The task is to find which of 9 crystals of three elements has a Young's modulus of 221.0 GPa, within 6.0 GPa. The Young's modulus is calculated for one candidate at a time with BLYP in VASP.

Earlier calculations give the following values of mean nearest-neighbour distance for the candidates.

<table>
<tr><th>candidate</th><th>structure</th><th>mean nearest-neighbour distance (Å)</th></tr>
<tr><td>BaZrO3</td><td>cubic perovskite</td><td>2.32</td></tr>
<tr><td>V2FeW</td><td>Heusler</td><td>2.61</td></tr>
<tr><td>BaTaO3</td><td>cubic perovskite</td><td>2.26</td></tr>
<tr><td>HfGeO4</td><td>Cmmm</td><td>1.98</td></tr>
<tr><td>LiZnP</td><td>half-Heusler</td><td>2.54</td></tr>
<tr><td>LiZnAs</td><td>half-Heusler</td><td>2.64</td></tr>
<tr><td>V2FeMo</td><td>Heusler</td><td>2.60</td></tr>
<tr><td>TiNbAl2</td><td>P4/mmm</td><td>2.87</td></tr>
<tr><td>BaTiO3</td><td>cubic perovskite</td><td>2.21</td></tr>
</table>

Earlier results for crystals of three elements show that those with a larger mean nearest-neighbour distance mostly have a lower Young's modulus. This guides the choice of candidates. HfGeO4 is calculated first. Its Young's modulus is 271.6 GPa. Since the value exceeds the target, the search moves to a larger mean nearest-neighbour distance and takes BaTiO3 (2.21 Å). Its result is 244.1 GPa. The last two results, taken on a straight line, reach the target at a mean nearest-neighbour distance of approximately 2.40 Å. The candidate closest to this value is BaZrO3 (2.32 Å), for which the result is 217.4 GPa. The result agrees with the target of 221.0 GPa within the tolerance, and this crystal is therefore the one that was sought.